**Search over share of Y replaced by In for a target band gap of Y3AlO6 (R3)**

The aim is to find the share of Y replaced by In at which Y3AlO6 (R3) has a band gap of 2.9 eV to within 0.1 eV. Each run is an SCAN calculation in GPAW 26.7.0. All structures were taken from an earlier relaxation with r2SCAN. Calculations are available only at 0, 33.3, 66.7 and 100 %.

The search begins at 33.3 %, with a result of 4.4 eV.

With the value too high and only one point so far, the next calculation is placed at 100 %, which yields 2.3 eV.

A straight line through the last two runs reaches the target at about 81 %. The nearest available setting is 66.7 %, which gives 2.9 eV.

This meets the target within the tolerance, which ends the search.